The search looked for a mean nearest-neighbour distance of 2.635 Å, within 0.020 Å, among 12 crystals of space group Imm2. Each candidate was calculated in turn in UPET 0.3.1 at the PET-OMAD-S level. For all candidates, the mean atomic mass was known beforehand:

```
candidate,mean atomic mass (u)
Ti3Al6CuPt2,63.27
Cs2TiBr2Cl4,68.37
La2AuIrSi2,120.53
AlGa2AsP2,50.55
YAlInN3,45.45
Al2Ga2InAs5,68.28
Ta2NbV2C5,61.67
AlIn6BP6N2,58.79
PdPtW,161.78
Si4Ge4SnC,53.36
BaCaGa4O8,41.74
ZrSnPb2O6,72.03
```

The search was guided by a trend seen earlier for crystals of space group Imm2: where the mean atomic mass was higher, the mean nearest-neighbour distance was mostly larger as well.

First, PdPtW was taken, giving a mean nearest-neighbour distance of 2.710 Å.

A candidate with a lower mean atomic mass was needed because the result was too high. La2AuIrSi2, with 120.53 u, gave 2.643 Å.

With this result the crystal sought was found, and no further candidates were calculated.